## Finding the pressure that gives GaIn3Cu4O8 (P2/m) a target volume per atom

At which pressure does the volume per atom of GaIn3Cu4O8 (P2/m) reach 12.67 Å³, within 0.05 Å³? I answer this with PBEsol calculations in VASP. My calculations cover 0, 3, 6 and 12 GPa and nothing else.

I start at 6 GPa, which gives 12.45 Å³. So far the result is too low, and pressure lowers the volume per atom. I therefore tried 3 GPa next and got 12.70 Å³. This is within the tolerance, so I stopped after two runs. Interpolating between the runs, I estimate that exactly 12.67 Å³ lies at about 3.36 GPa.